## SiO2 (P6_322): the biaxial strain in the (0001) plane required for a given density

Calculations with Tersoff in LAMMPS were used to find the biaxial strain in the (0001) plane at which SiO2 (P6_322) has a density of 1.95 g/cm³, within 0.01 g/cm³. The settings at which runs are possible are limited to -1.2, 0, +1.2 and +2.4 %.

The first run, at 0 %, gave 2.02 g/cm³. The run so far gave a value that is too high, and stretching a crystal usually lowers its density. This points towards +2.4 %, which was run next and gave 1.95 g/cm³. With this result the target of 1.95 g/cm³ is reached within the tolerance, and the search was ended after two runs.